# Finding the biaxial strain in the (10-10) plane that gives SiGe2Sn (R3m) its wanted in-plane stress

For SiGe2Sn (R3m), we search for the biaxial strain in the (10-10) plane that yields an in-plane stress of 1.185 GPa within 0.100 GPa, running PBEsol calculations in VASP. We restrict the runs to -1, -0.5, +0.5 and +1 %, and no intermediate settings are computed.

We begin at -1 % and obtain -1.343 GPa.

The value so far is too low. Since more stretching needs more tensile stress, the search moves to +0.5 %, which gives 0.641 GPa.

A straight line through the last two runs reaches the target at about +0.91 %. The nearest available setting is +1 %, and it gives 1.253 GPa.

This meets the target of 1.185 GPa within the tolerance, so no further runs are needed.

The next table sets out each of these runs in the order in which they were performed.

```json
[
  {"strain (%)": -1, "in-plane stress (GPa)": -1.343},
  {"strain (%)": 0.5, "in-plane stress (GPa)": 0.641},
  {"strain (%)": 1, "in-plane stress (GPa)": 1.253}
]
```